## A screen of crystals that contain hafnium for a chosen shear modulus

Among 14 crystals that contain hafnium, we looked for one with a shear modulus of 157.6 GPa, within 5.0 GPa. The shear modulus was calculated with PET-OMat-S in UPET 0.3.1, candidate by candidate. The formation energy of every candidate was already known from earlier calculations. Here they are.

\begin{tabular}{lrr}
\hline
candidate & structure & formation energy (eV/atom) \\
\hline
HfNiSi & half-Heusler & -0.8073 \\
HfCdN2 & I4\_1/amd & -0.7618 \\
ZrHfTiCN2 & Amm2 & -1.5096 \\
HfTiSi & P-62m & -0.7239 \\
Hf2Cr3N5 & I4/mmm & -0.9741 \\
HfCu3 & P6\_3/mmc & 0.0126 \\
HfV5N6 & P-6m2 & -1.1355 \\
ZrHf2WN4 & P-3m1 & -1.0937 \\
Hf2Co4Si3Ge & Amm2 & -0.6658 \\
HfTiTe2 & P-62m & -0.6375 \\
HfTaVN3 & P3m1 & -1.2471 \\
Hf2TaNbGe4 & Pmmm & -0.2834 \\
HfAlCu & half-Heusler & -0.2580 \\
HfTa4NbC6 & Cmmm & -0.6921 \\
\hline
\end{tabular}

We relied on a trend seen in crystals that contain hafnium. Where the formation energy was higher, the shear modulus was mostly lower. The next candidate was picked on that basis.

First came ZrHf2WN4. Its shear modulus was 125.1 GPa. Too low. The next candidate needed a lower formation energy. ZrHfTiCN2 had -1.5096 eV/atom and gave 152.8 GPa. This was the one. It met the target of 157.6 GPa, and the search ended after two runs.